The task is to find the pressure at which the lattice parameter c of Ba2ZrTiO6 (Pmm2) reaches 4.1382 Å, within 0.0040 Å, using PET-OMat-S+D3(BJ) calculations in UPET. Only the settings 0, 2, 4 and 6 GPa were available for the runs.

With the setting at 0 GPa, the first result is 4.1869 Å. It is known that pressure usually shortens the lattice parameters. With the current value too high, this points to 2 GPa, and the result there is 4.1607 Å. From a linear estimate through the last two runs, the target lies near 3.7 GPa, so the next run is at 4 GPa, the closest setting available. It gives 4.1368 Å. This is within the tolerance, and the search ends after three runs.